A formation energy of −2.10 eV/atom, within 0.04 eV/atom, is wanted from one of 16 crystals of space group P31c. Calculations with PBE+U in VASP test the candidates one after another. As a guide, here is the known mean atomic mass of every candidate.

| candidate | mean atomic mass (u) |
|---|---|
| CsVCuO4 | 44.5 |
| NaVPdF6 | 32.7 |
| NiBi3O6 | 78.2 |
| Na2Mn3SbO8 | 32.9 |
| Li2V3ZnO8 | 25.7 |
| FeBi3O6 | 77.9 |
| VMn3Ag2O8 | 40.0 |
| Li2V3MnO8 | 25.0 |
| MnBi3O6 | 77.8 |
| Mg2V3O8 | 25.3 |
| V3MnCu2O8 | 33.1 |
| VAgPdF6 | 42.1 |
| Li2Mn3SbO8 | 30.6 |
| Li2V3NiO8 | 25.2 |
| V3MnAg2O8 | 39.4 |
| CrAgPtF6 | 52.1 |

Earlier results on crystals of space group P31c show mean atomic mass and formation energy rising together in most cases. So a higher mean atomic mass points to a higher formation energy. The first candidate is NaVPdF6. Its formation energy comes out as −2.57 eV/atom. That is too low. So we take a crystal with a higher mean atomic mass: CsVCuO4, at 44.5 u. It gives −1.93 eV/atom. A linear estimate from the last two points gives a mean atomic mass of about 41.4 u. Of those left, VAgPdF6 comes nearest, with 42.1 u. It gives −2.13 eV/atom. That matches the target of −2.10 eV/atom. The search ends here.